The question here is at which pressure the volume per atom of Mn2Fe2CoNi3 (P4mm) reaches 9.7 Å³, within 0.1 Å³. I answered it with PBEsol calculations in VASP 6.6.1. Keep in mind that we can run it at 0, 5, 10 and 20 GPa, and at no other setting.

The first setting tried was 0 GPa, and it gave 10.5 Å³.

Up to now the value is too high. It is known that pressure lowers the volume per atom. Following that, the search moves on to 10 GPa, where the result is 10.0 Å³.

A straight line through the last two runs reaches the target at about 16.0 GPa. The nearest setting available is 20 GPa, which gave 9.7 Å³.

That meets the target within the tolerance, so there was no need to go further. In all, the search used three runs.